Screening crystals that contain silicon for a particular mean nearest-neighbour distance

Which of 11 crystals that contain silicon has a mean nearest-neighbour distance of 1.917 Å, within 0.020 Å? The mean nearest-neighbour distance is calculated with PET-OMat-S+D3(BJ) in UPET, one candidate at a time.

Each candidate's mean atomic mass is known from the outset and appears in the table below.

```
candidate,structure,mean atomic mass (u)
Si3N4,P31c,20.04
SiSe2,I-42d,62.01
Si2CN4,Aea2,17.74
AuSi2P3,Imm2,57.68
MgSiN2,R-3m,20.10
TiSiC2,R3m,24.99
MgInSiN3,Cc,34.87
Si3GeO8,Immm,23.74
HfSi2C3,Cmc2_1,45.12
Si7SnC8,R3m,25.71
Si2GeN4,spinel,26.40
```

Among crystals that contain silicon, previous calculations indicate that a higher mean atomic mass usually goes with a larger mean nearest-neighbour distance. This trend informs which candidate to examine next.

The search starts with AuSi2P3, which gives 2.259 Å. The last result lies above the target, which points to a crystal with a lower mean atomic mass. MgInSiN3, at 34.87 u, produces 1.858 Å. With the value below the target, HfSi2C3 is chosen for its higher mean atomic mass of 45.12 u. Its result is 1.925 Å. This crystal fulfils the requirement, and no further candidates need to be examined.